## Searching among crystals that contain titanium for a given effective electron mass

Here we search 13 crystals that contain titanium for an effective electron mass of 0.52 mₑ, allowing 0.02 mₑ either way. Every calculation is an LDA run in VASP, made for one candidate before moving on.

The following table lists the band gap of the candidates, as found in earlier calculations.

| candidate | band gap (eV) |
|---|---|
| KTi2BiO6 (Pmm2) | 2.4 |
| BaSrZrTiO6 (Pmm2) | 2.4 |
| ZrTiO4 (I-4m2) | 2.2 |
| CaTiO3 (Pnma) | 2.4 |
| BaSrZrTiO6 (Pmmm) | 2.3 |
| SrCaTi2O6 (P4/mmm) | 1.8 |
| ZrHf4TiSi2O16 (P-4m2) | 4.0 |
| Zr2TiGeO8 (Pmm2) | 2.0 |
| SrTi2SnO6 (Fm-3m) | 1.3 |
| SrTiO3 (cubic perovskite) | 1.8 |
| Ba2SrCaTi4O12 (Imm2) | 1.9 |
| HfTiC2 (P6_3mc) | 0.5 |
| MgTiBi2O6 (R3) | 2.6 |

In earlier results for crystals that contain titanium, those with a larger band gap have mostly had a larger effective electron mass, so we choose candidates with this in mind.

Take Ba2SrCaTi4O12 first. Its calculated effective electron mass is 0.58 mₑ. Too high, so a smaller band gap is wanted. We take SrTiO3 (1.8 eV), which yields 0.52 mₑ. This is the crystal that meets the target of 0.52 mₑ, and we stop after two runs.